We want the pressure at which the mean nearest-neighbour distance of Ta3Ru2 (P4/mmm) comes to 2.736 Å, give or take 0.001 Å. Calculations with PBEsol in VASP should tell us. Keep in mind that the calculations can only be done at 0, 1.5, 3 and 4.5 GPa.

Our first run is at 4.5 GPa. It comes out at 2.721 Å.

So far the result is too low. We know that pressure usually brings the atoms closer together, so that points to 3 GPa as the next setting. It gives 2.726 Å.

A linear estimate from the last two points puts the target near 0.0 GPa, so we run the closest setting, 0 GPa, and get 2.736 Å.

That result is within the tolerance, which wraps up the search after three runs.